We look for the crystal among 11 crystals of three elements whose volume per atom is 12.81 Å³, within 0.60 Å³, and calculate the volume per atom of one candidate at a time with PBEsol in the unnamed code. The table below lists the mean atomic mass of each candidate, which is already known.

```
candidate  structure  mean atomic mass (u)
In2TlP3         P3m1                 87.82
HgCdTe2           Cm                142.05
Mn3OF5           P-1                 30.64
Sn2SN2      P6_3/mmc                 59.50
ZnMoO4        I4_1/a                 37.55
MgZnO2          Cmmm                 30.42
CrWSi4          C2/m                 58.03
DyCo2Si2      I4/mmm                 67.31
AlCuO2      P6_3/mmc                 30.63
ReW6Mo          P2/m                173.15
Ta2CdMo      Heusler                142.56
```

Earlier results for crystals of three elements show that those with a higher mean atomic mass mostly have a larger volume per atom, and this guides the choice of the next candidate.

The search starts with Ta2CdMo, whose volume per atom comes out at 17.33 Å³.

Since the value is too high, the search moves to In2TlP3, whose mean atomic mass is lower at 87.82 u. Its result is 25.96 Å³.

For In2TlP3, the value moves the wrong way despite its mean atomic mass, which shows the limits of the rule of thumb. The search continues. Since the value is too high, the search moves to MgZnO2, whose mean atomic mass is lower at 30.42 u. Its result is 12.36 Å³.

This matches the target of 12.81 Å³, and the search stops after three runs.